# Finding the biaxial strain in the (001) plane that gives VGa (Cmcm) a chosen Fermi velocity

The question here is at which biaxial strain in the (001) plane the Fermi velocity of VGa (Cmcm) reaches 2.775 ×10⁵ m/s, within 0.010 ×10⁵ m/s. I answered it with PBEsol calculations in the unnamed plane-wave code. Results can be computed for -1.5, -0.75, 0, +0.75 and +1.5 %, but not for any other setting.

The search begins at 0 %. Here the result is 2.713 ×10⁵ m/s. The result is below the target. With only one run, the direction is not yet known. A second run at +0.75 % gives 2.662 ×10⁵ m/s.

I drew a straight line through the last two results. It meets the target at about -0.91 %. The nearest setting is -0.75 %, which gives 2.775 ×10⁵ m/s. This result is within the tolerance of the target. The search ends here.